Screening films that contain sulfur for a target electron affinity

Calculations with LDA in GPAW, done for one candidate at a time, are used to find which of 11 films that contain sulfur has an electron affinity of 3.6 eV, within 0.1 eV. The table below lists the band gap of each candidate, taken from earlier calculations.

```
candidate,crystal structure,film,band gap (eV)
NaAlSeS(11-20),R3m,5.4 Å,1.57
In2SiS(11-20),R3m,6.4 Å,0.27
Au4S3O3(100),C2,12.9 Å,0.23
PbS(001),rock salt,11.7 Å,1.02
CdHgTeS(11-20),P3m1,6.5 Å,1.35
MgHgS2(11-20),R3m,8.1 Å,1.69
AgGaS2(110),I-42d,7.9 Å,1.66
Mg2SO(001),–,"8 Å, S at the surface",0.40
ZnCd2Te2S(010),Imm2,6.5 Å,0.84
SrCa2S3(001),–,"9 Å, Ca at the surface",2.32
LiAgS(100),Cmcm,9.0 Å,2.04
```

Earlier results for films that contain sulfur show that those with a larger band gap mostly have a smaller electron affinity. This guides the choice of candidates.

The first candidate is NaAlSeS(11-20), with an electron affinity of 3.2 eV. Too low. Moving to a smaller band gap, the next choice is PbS(001) (1.02 eV), which yields 3.6 eV. The target of 3.6 eV is met within the tolerance by this crystal, and no further candidates are needed.